# Finding the biaxial strain in its plane at which Ga2In4Se5S (single layer) reaches a target minimum direct gap

We want a minimum direct gap of 3.603 eV for Ga2In4Se5S (single layer), within 0.030 eV. The setting to change is the biaxial strain in its plane. All runs are PBE0@PBE calculations in GPAW 26.7.0. The structures used here come from an earlier relaxation with PBEsol. The available settings are -1.5, -0.75, 0, +0.75 and +1.5 %. Runs at any other setting are not possible.

At -0.75 %, the first run gives 3.474 eV. The value is too low. We do not yet know the direction, so a second run is made at -1.5 %. The result is 3.622 eV. This is close enough to 3.603 eV. The search ends after two runs.